**Choice of a crystal with a prescribed bulk modulus from crystals that contain gallium**

This section looks among 10 crystals that contain gallium for one whose bulk modulus lies within 1.0 GPa of 69.5 GPa. Each candidate was calculated in turn with PET-OMAD-S+D3(BJ) in UPET 0.3.1.

Earlier calculations give the mean nearest-neighbour distance for every candidate, as shown below.

<table>
<tr><th>candidate</th><th>mean nearest-neighbour distance (Å)</th></tr>
<tr><td>GaInP2 (P-4m2)</td><td>2.3937</td></tr>
<tr><td>GaAg2BTeSe3 (P1)</td><td>2.2536</td></tr>
<tr><td>AlGa2As3 (I-4m2)</td><td>2.4298</td></tr>
<tr><td>YAl4GaN6 (Cm)</td><td>1.9077</td></tr>
<tr><td>Ga2AsP (P-4m2)</td><td>2.3638</td></tr>
<tr><td>Al4GaP5 (Imm2)</td><td>2.3443</td></tr>
<tr><td>Al4GaP5 (Cm)</td><td>2.3441</td></tr>
<tr><td>Ga4InSb5 (I-4m2)</td><td>2.6351</td></tr>
<tr><td>AlGaInAs3 (Cm)</td><td>2.4558</td></tr>
<tr><td>AlGa2As2P (I-4m2)</td><td>2.3879</td></tr>
</table>

Among crystals that contain gallium, a larger mean nearest-neighbour distance has mostly gone with a lower bulk modulus in earlier results. This guided the choice of candidates.

A first calculation for GaInP2 gave 76.8 GPa. With the result too high, a larger mean nearest-neighbour distance was called for, and AlGa2As3 (2.4298 Å) came next, giving 70.1 GPa. That places the crystal within the tolerance, and the search among the candidates ended there.